# Dependence of the volume per atom of GeSnSb4Te8 (P2/m) on strain along [100] under uniaxial stress

A search was made for the strain along [100] under uniaxial stress that brought the volume per atom of GeSnSb4Te8 (P2/m) to 32.03 Å³, within 0.02 Å³, using calculations with rev-vdW-DF2 in VASP. No settings other than -1.5, -0.75, 0, +0.75 and +1.5 % could be used for the runs.

At 0 %, the initial calculation yielded 31.90 Å³. The current value was too low, and because stretching a crystal usually gives it more volume, the search turned to the side this implied. At +0.75 % the result was 31.98 Å³. A linear estimate put the target at approximately +1.22 %. The closest setting that could be used was +1.5 %, where the result was 32.06 Å³. The search ended without a setting inside the tolerance. Results at the adjacent settings +0.75 % and +1.5 % bracketed the target of 32.03 Å³, with +1.5 % the closer at 32.06 Å³. Interpolating linearly, the target would have been reached at roughly +1.22 %.